The pressure at which TaC (rock salt) reaches a given electron–phonon coupling constant

To find the pressure at which TaC (rock salt) has an electron–phonon coupling constant of 0.73 (within 0.01), calculations were run with PBEsol using the unnamed code. The settings covered by the runs are 0, 4, 8, 12 and 16 GPa. No other settings can be checked with this data.

The search starts at 12 GPa, where the result is 0.69. The result lies below the target. To learn which way to go, a second run is made at 16 GPa, giving 0.67.

Following a straight line through the two most recent runs, the target would be met at roughly 4.0 GPa. At 4 GPa, the nearest setting, the result is 0.73. The target is met at 4 GPa, with a result of 0.73. This took three runs.